The biaxial strain in the (001) plane at which the volume per atom of MnFe7 (P2/m) reaches 11.953 Å³, within 0.020 Å³, was determined by calculations with MEAM in LAMMPS 22 Jul 2025. The answer has to be looked for among 0, +1, +2 and +3 %, since runs are possible at these settings only.

The first run, at 0 %, gave 11.794 Å³. So far the value is too low. The next setting, +2 %, was picked on the side indicated by the fact that stretching a crystal usually gives it more volume, and it gave 12.100 Å³. A straight line through the last two runs reaches the target at about +1.0 %. The nearest available setting, +1 %, was run next and gave 11.945 Å³. With this result the target of 11.953 Å³ is reached within the tolerance, and the search was ended after three runs.